Problem: find the shear strain between [110] and [001] at which the band gap of BeTe (zinc blende) reaches 1.65 eV within 0.02 eV. The band gap is calculated with PBEsol in Elk. The atomic positions and cell shapes come from an earlier relaxation with HSE06. Runs can be performed at 0, +2.25, +4.5 and +6.75 %, and at no other setting.

Run 1: at 0 %, result 1.87 eV.

An extreme setting was used first and gave a value above the target. The search is thus confined to the settings on the opposite side, of which +4.5 % is taken next. It yields 1.64 eV.

With this result the target of 1.65 eV is reached within the tolerance, and the search stops.